The question is at which biaxial strain in the (001) plane the volume per atom of HfTiO4 (Pnc2) reaches 11.385 Å³, within 0.020 Å³, and PBEsol calculations in SIESTA are used to find it. Runs are only possible at -2.4, -1.2, 0, +1.2 and +2.4 %, so the answer has to come from one of those settings.

At 0 %, the first result is 11.131 Å³. At this point the result is too low. We know that stretching a crystal usually gives it more volume, so the search moves to +2.4 %, and that run gives 11.393 Å³. This is close enough to the target of 11.385 Å³, and the search ends after two runs.